## Determination of the strain along [010] under uniaxial stress required for a target transverse strain in PH20C20S12O4F6 (P-1)

Calculations at the r2SCAN+D4 level with the unnamed code were used to find the strain along [010] under uniaxial stress for which the transverse strain of PH20C20S12O4F6 (P-1) equals 0.39 % to within 0.05 %. The search is limited to the values -1.5, -0.75, +0.75 and +1.5 %, at which calculations can be performed.

At +0.75 %, a value of -0.16 % was obtained. The value obtained so far was too low. Since a crystal that is stretched in one direction usually shrinks across it, the search moved to -0.75 %, which gave 0.30 %. The last step went in the right direction but not far enough, so -1.5 % was tried next. It gave 0.53 %. No setting was found that meets the tolerance. The results for -1.5 % and -0.75 %, two neighbouring settings, lie on either side of 0.39 %. With 0.30 %, -0.75 % comes closest. Interpolating linearly between the two results gives an estimate of about -1.04 %.